# NiPdSi (P-62m): dependence of the volume per atom on strain along [0001] under uniaxial stress

Target: a volume per atom of 12.323 Å³ (tolerance 0.004 Å³) for NiPdSi (P-62m), adjusted through the strain along [0001] under uniaxial stress. Method: PBEsol, VASP 6.6.1. The computed settings are restricted to 0, +1.5, +3 and +4.5 %.

The search starts at 0 %, with a result of 12.307 Å³. The result is too low. The side of the next step is fixed by the fact that stretching a crystal usually gives it more volume, and the run at +3 % gave 12.357 Å³. A linear estimate based on the last two runs gives about +1.0 %. Of the available settings, +1.5 % is closest. It yields 12.325 Å³. This is within the tolerance, and the search ends after three runs.